We seek the share of Mg replaced by Ga at which MgZnSe2 (P3m1) has a lattice parameter c of 6.7105 Å. A deviation of 0.0002 Å is accepted. The lattice parameter c is calculated with PET-OMat-S+D3(BJ), using UPET. Runs are possible at 0, 5.56, 11.11 and 25 %, and at no other setting.

The search starts at 25 %, which gives 6.7711 Å. The value from the first run is too high. That run used the outermost setting, so nothing lies further in that direction. We therefore turn to 11.11 %, and obtain 6.7176 Å. This moved toward the target but stopped short. A run further along, at 5.56 %, gives 6.7111 Å. The value approached the target without reaching it. We therefore go on to 0 %, which yields 6.7105 Å. The target of 6.7105 Å is thus met. The search required four runs.

The following table summarises the runs. The order is that in which they were carried out.

| share replaced (%) | c (Å) |
|---|---|
| 25 | 6.7711 |
| 11.11 | 6.7176 |
| 5.56 | 6.7111 |
| 0 | 6.7105 |